### Density of SnF2 (P4_12_12) as a function of share of Sn replaced by Ge

The question is which share of Sn replaced by Ge brings the density of SnF2 (P4_12_12) to 5.028 g/cm³, within 0.060 g/cm³. It is answered with PBEsol in VASP. The data set covers 0, 25, 50, 75 and 100 % and no other settings.

At 100 %, the first run gives 3.848 g/cm³. The first run used a setting at one end of the range. Its result was too low. Only settings on one side are left. The next run uses 75 % and gives 4.186 g/cm³. The last step helped, but not enough. Next is 50 %. It gives 4.449 g/cm³.

The last step went the right way but not far enough. The next run is at 25 %, further on. It gives 4.752 g/cm³. By a straight line through the last two points, the target lies at about 2 %. Nearest setting: 0 %. Result: 4.990 g/cm³. This is within the tolerance. The search ends here.